The uniaxial strain along z at which the energy above the undeformed crystal of CdS (wurtzite) reaches 0.9 meV/atom, within 0.3 meV/atom, was determined from LDA calculations performed with the unnamed plane-wave code. The available settings are restricted to +0.6, +1.2, +1.8, +2.4 and +3 %.

The search was started at +0.6 %, where 0.3 meV/atom was found. The value obtained so far was too low. Since the energy rises as the crystal is deformed further, the search moved to +1.2 %, which gave 1.1 meV/atom. With this value, the target is reproduced within the tolerance, and the search was terminated.